Identifying a crystal of specified density among crystals that contain oxygen

The question addressed is which of 12 crystals that contain oxygen reaches a density of 5.985 g/cm³, within 0.200 g/cm³. The density is obtained candidate by candidate from r2SCAN+rVV10 calculations in the unnamed code. The mean atomic mass of each candidate is already known and is listed below.

```
candidate  structure  mean atomic mass (u)
ZrGe3O8         Cmmm                    36
SnPb3O         Pm-3m                   151
TiNi4SiO8      F-43m                    31
PH2C8OF3         P-1                    13
YPO4        I4_1/amd                    31
Cs2Pb2O3        R-3m                   104
SrCu2O2     I4_1/amd                    49
Be3CoO4        I-42m                    19
Sb4TeSO4        Cmmm                    71
Lu2Ge2O7       Fd-3m                    55
ZnGeO3          Pnma                    37
YIO           P4/nmm                    77
```

In earlier results for crystals that contain oxygen, the crystals with a higher mean atomic mass mostly also have a higher density. The search makes use of this. The first candidate is Sb4TeSO4, with a calculated density of 6.847 g/cm³. This is too high, so a crystal with a lower mean atomic mass is taken next. The choice is Lu2Ge2O7, with a mean atomic mass of 55 u, and it gives 8.595 g/cm³. Against the expected tendency, Lu2Ge2O7 gives a value further from the target. This shows that the mean atomic mass alone does not determine the outcome, and the search proceeds. As the result exceeds the target, the next candidate should have a lower mean atomic mass. PH2C8OF3, at 13 u, is chosen and yields 1.939 g/cm³. A linear estimate from the two latest results gives a mean atomic mass of approximately 39 u. Of the candidates not yet calculated, ZnGeO3 lies nearest at 37 u, and it yields 6.721 g/cm³. Since the result is too high, the search moves to a lower mean atomic mass. The candidate Be3CoO4, whose mean atomic mass is 19 u, gives 3.942 g/cm³. The value is below the target. A higher mean atomic mass is therefore sought, and ZrGe3O8 (36 u) is calculated next, giving 5.967 g/cm³. This result matches the target within the tolerance, so the crystal is the one being looked for. The search required six runs.